Runs with PBEsol in GPAW are used to find the biaxial strain in its plane at which WMoS4 (single layer) has an ionisation energy of 5.724 eV, to within 0.010 eV. Calculations are available only at the following settings: 0, +1.5, +3 and +6 %.

A first calculation at +6 % gives 5.559 eV.

The search proceeds to +1.5 % and obtains 5.826 eV. This follows from the first run, made at the edge of the range, having returned too low a value, which left only one side to explore.

The last two runs, joined by a straight line, point to about +3.2 %. The nearest setting that can be used is +3 %, giving 5.719 eV.

This meets the target: at +3 % the value is 5.719 eV.